**Mean nearest-neighbour distance of CdSnSb2 (I-42d) as a function of biaxial strain in the (001) plane**

The aim is to establish the biaxial strain in the (001) plane for which the mean nearest-neighbour distance of CdSnSb2 (I-42d) lies within 0.0010 Å of 2.8629 Å. To this end, runs at several settings were made with optB88-vdW in CP2K. The available settings are restricted to -1.5, -0.75, 0, +0.75 and +1.5 %, and no intermediate values can be computed.

Starting at 0 %, one obtains 2.8771 Å. The value obtained so far is too high. Since stretching a crystal usually moves its atoms apart, the next run is made at −0.75 %, which gives 2.8702 Å. According to a straight line through the last two points, the target lies at about −1.54 %. Of the available settings, −1.5 % is nearest. It yields 2.8634 Å. This value lies within the tolerance, so no further runs are needed.

All runs discussed in this entry are summarised in the table below, in chronological order.

| strain (%) | mean nearest-neighbour distance (Å) |
|---|---|
| 0 | 2.8771 |
| −0.75 | 2.8702 |
| −1.5 | 2.8634 |